The aim here is to find the biaxial strain in the (10-10) plane at which the in-plane stress of MnGaRu2 (Heusler) equals -7.46 GPa to within 0.70 GPa. The calculations use r2SCAN as implemented in the unnamed code. Calculations are available only at -1.5, -0.75, +0.75 and +1.5 %.

The search starts at -0.75 %, where the result is -3.63 GPa.

So far the value is too high. It is known that more stretching needs more tensile stress. The next run accordingly used -1.5 % and obtained -7.52 GPa.

This satisfies the tolerance around the target -7.46 GPa, and the search concludes after two runs.

Interpolation between the runs places the exact value of -7.46 GPa at about -1.488 %.